Using PBE in VASP, we calculate the volume per atom of 11 crystals of space group P6_3/mmc one by one until one reaches 22.808 Å³, within 0.500 Å³. The table below lists each candidate with its mean atomic mass, which is known in advance.

| candidate | mean atomic mass (u) |
|---|---|
| InNi3Hg | 98 |
| MoN | 55 |
| VMoN2 | 44 |
| Tb2NiAs2 | 105 |
| Zr2Fe3Ni | 68 |
| GdAgPb | 157 |
| TiCrN2 | 32 |
| ErIn2Co9 | 77 |
| LiHg3 | 152 |
| Al3Ag | 47 |
| DyTmFe6 | 83 |

To choose among the candidates, we use what earlier results for crystals of space group P6_3/mmc show: a higher mean atomic mass mostly comes with a larger volume per atom.

The first candidate is TiCrN2, with a volume per atom of 9.245 Å³. The value is too low. A higher mean atomic mass should help, so LiHg3 (152 u) is next. Its result is 22.533 Å³. This crystal meets the target of 22.808 Å³, and the search stops after two runs.